Tuning the minimum direct gap of AlGa2InO6 (R3) by biaxial strain in the (0001) plane

The aim here is to find the biaxial strain in the (0001) plane at which AlGa2InO6 (R3) has a minimum direct gap of 3.8 eV, to within 0.1 eV. The runs were done with HSE06@PBE in GPAW. The crystal structures were relaxed beforehand with PBE, a different method from the one used for the values here. Bear in mind that we can only look at 0, +1, +2 and +3 %, since those are the settings for which runs can be done here.

At 0 %, the starting point, the result is 4.1 eV. The first run sat at one end of the available settings and its value came out too high. That leaves only the settings on one side, so the next run uses +1 %, which gives 4.0 eV. A straight-line estimate through the last two runs lands at about +3.0 %. Since +3 % is the nearest available setting, that was run next, giving 3.5 eV. From the last two runs, a linear estimate places the target at about +1.8 %. At +2 %, the closest available setting, the result is 3.8 eV. This is within the tolerance of the target, so the search stops here after four runs.

For reference, here are the runs from this entry in the order in which they were done.

| strain (%) | minimum direct gap (eV) |
|---|---|
| 0 | 4.1 |
| 1 | 4.0 |
| 3 | 3.5 |
| 2 | 3.8 |